# On the biaxial strain in the (001) plane at which GeSnPb6 (P-42m) attains a prescribed volume per atom

Calculations with UPET, using PET-MAD-S 1.6, are employed to determine the biaxial strain in the (001) plane at which the volume per atom of GeSnPb6 (P-42m) equals 38.63 Å³ to within 0.03 Å³. Calculations are, however, available only at -0.75, 0, +0.75 and +1.5 %, so the answer must be drawn from these settings alone.

At −0.75 %, the calculation yields 37.97 Å³. Because stretching a crystal usually gives it more volume, a value that is too low indicates which side of the range to explore. The next run, at +0.75 %, yields 38.40 Å³. Taking the last two results to lie on a straight line gives an estimate of about +1.55 %, and the run is made at the nearest available setting, +1.5 %. It gives 38.62 Å³. With the target met to within the tolerance, nothing further is required.